The task is to find the strain along [11-20] under uniaxial stress that gives Al2O3 (R-3c) a band gap of 6.077 eV, to within 0.010 eV. The runs use PBEsol in VASP 6.6.1. Calculations are available only at the following settings: -0.8, 0, +0.8 and +1.6 %.

A first calculation at 0 % yields 6.035 eV. Since the result is too low and one run cannot tell the direction, a second run follows at +0.8 %. It gives 5.946 eV. Reversing direction, the run at -0.8 % gives 6.082 eV. The result is close enough to the target of 6.077 eV, and the search stops here. Exactly 6.077 eV would follow at about -0.715 %, interpolated between the runs.